The question is at which biaxial strain in the (001) plane the band gap of InP (zinc blende) reaches 0.955 eV, within 0.010 eV. Calculations with G0W0@LDA in ABINIT answer it. The calculations used structures relaxed earlier with PBEsol. No runs can be made at settings other than -1.2, 0, +1.2 and +2.4 %.

At 0 %, the first run gives 1.239 eV. This is above the target. A second point is needed to see the trend. It is taken at +2.4 % and gives 0.961 eV. The target of 0.955 eV is met within the tolerance. The search stops here.